For Sc2AlN3 (C2/c), we search for the biaxial strain in the (100) plane that brings the density to 4.22 g/cm³. A result within 0.01 g/cm³ counts as a match. The method is PBEsol, and the program is VASP 6.6.1. The runs are limited to 0, +0.5, +1 and +1.5 %.

The first result, at 0 %, is 4.26 g/cm³. The value so far is too high. We know that stretching a crystal usually lowers its density. So the next run used +0.5 %. It gave 4.22 g/cm³. So the target of 4.22 g/cm³ is met within the tolerance. It took two runs.